### A target minimum direct gap among crystals of space group Pm

A minimum direct gap of 2.25 eV, within 0.10 eV, is sought among 12 crystals of space group Pm. Candidates are calculated one after another with PBEsol in CP2K 2026.2.

Earlier calculations provide the volume per atom of all candidates. They are collected in the table below.

| candidate | volume per atom (Å³) |
|---|---|
| ZrMoO5 | 13.6 |
| Ge2SiN4 | 12.0 |
| Si3Ge3N8 | 11.6 |
| ZnCd4HgTe6 | 33.8 |
| ZnCd3Te2Se2 | 30.2 |
| Pb2TeSeO6 | 16.7 |
| Si2Sn | 25.1 |
| TaSbO5 | 14.1 |
| BaCa7Zn4S12 | 21.5 |
| Hg2Pb6Se5S3 | 27.9 |
| Cd4SeS3 | 26.2 |
| TaNbO5 | 13.7 |

In crystals of space group Pm, the volume per atom and the minimum direct gap mostly move in opposite directions, as earlier results show. Those with a larger volume per atom thus tend to have a smaller minimum direct gap. This guided the search.

The first candidate is ZnCd3Te2Se2. Its minimum direct gap is 0.24 eV. The result is below the target. So the next candidate has a smaller volume per atom: Pb2TeSeO6, at 16.7 Å³. It gives 2.31 eV. This crystal is therefore the one sought.